## Matching a target minimum direct gap within a set of crystals of space group I4_1/amd

We want to find, among 9 crystals of space group I4_1/amd, one whose minimum direct gap is 2.4 eV to within 0.1 eV. Each candidate is calculated in turn with r2SCAN in VASP. The mean atomic mass is already known for every candidate and is listed below.

| candidate | mean atomic mass (u) |
|---|---|
| MgCr2O4 | 27.5 |
| LiInSe2 | 69.9 |
| ZrO2 | 41.1 |
| LiTlO2 | 60.8 |
| LuVS4 | 59.0 |
| CaCu2O2 | 39.8 |
| YVS4 | 44.7 |
| LuVSe4 | 90.3 |
| LuVO4 | 48.3 |

For crystals of space group I4_1/amd, earlier results suggest that the mean atomic mass and the minimum direct gap mostly move in opposite directions, so those with a higher mean atomic mass tend to have a smaller minimum direct gap. This guides the choice.

The first candidate is YVS4, and its minimum direct gap comes out as 1.0 eV. Below target. A candidate with a lower mean atomic mass is taken: MgCr2O4, mean atomic mass = 27.5 u, giving 2.4 eV. This crystal therefore fulfils the search, which ends after two runs.